My aim was a crystal with a formation energy of -3.381 eV/atom, within 0.100 eV/atom, chosen from 14 crystals that contain tantalum. I calculated each candidate's formation energy in turn with r2SCAN in GPAW 26.7.0.

I started from earlier calculations, which provide the mean nearest-neighbour distance of every candidate, as listed below.

```
candidate    structure  mean nearest-neighbour distance (Å)
TiTaCo6          P-6m2                                2.452
Ti2TaWN2          P4mm                                2.172
TaRu         CsCl type                                2.739
Ta2WMoP4          Pmm2                                2.480
Ta3Ge            Pm-3n                                2.652
TaWMoP3             Cm                                2.462
Ta3Ge5          P4/mmm                                2.810
HfTi2TaSi8          Pm                                2.515
LaScTaNbO8         I-4                                1.952
TiTaCuRu          P4mm                                2.647
Ta3Ge2PbC2        Cmm2                                2.254
Ta2O5             C2/m                                1.869
TaRu3       Cu3Au type                                2.742
ScTaO4          Cmc2_1                                1.952
```

For crystals that contain tantalum, earlier results show a clear tendency: a larger mean nearest-neighbour distance mostly comes with a higher formation energy. I let this guide the choice. First up is TaWMoP3, with a formation energy of -0.704 eV/atom. Since the value is too high, I chose LaScTaNbO8, with a mean nearest-neighbour distance of 1.952 Å, which is smaller. The result is -3.379 eV/atom. This crystal fits the target of -3.381 eV/atom, and I stopped there after two runs.